The target is a band gap of 2.974 eV, within 0.100 eV, among 11 crystals that contain phosphorus. We evaluate the candidates singly with mBJ in VASP. Before these calculations, we relax the crystal structures with r2SCAN.

We start from the mean atomic mass, which the table gives for each candidate.

```
candidate             mean atomic mass (u)
AlIn3As2P2 (Cmm2)                     72.9
In4AsP3 (I-42m)                       78.4
Zn2PHO5 (P-1)                         27.0
AgPN2 (I-42d)                         41.7
NbP (I4_1md)                          61.9
Al4Ga2As3P3 (Pm)                      47.1
K4CdP2 (R-3m)                         47.2
In3AsP2 (Pmm2)                        80.2
Nb2AsP (Cm)                           72.9
In2SbP (P3m1)                         95.6
ScNiP (half-Heusler)                  44.9
```

The search draws on earlier results for crystals that contain phosphorus, in which the band gap is mostly smaller where the mean atomic mass is higher. For ScNiP, the first candidate, we obtain a band gap of 0.630 eV. Since the value lies below the target, we choose a lower mean atomic mass and calculate Zn2PHO5 (27.0 u), which gives 5.893 eV. A linear estimate from the last two results suggests a mean atomic mass of about 36.9 u. Among those left, AgPN2 is nearest, at 41.7 u. Its result is 2.964 eV. This crystal meets 2.974 eV, and the search concludes.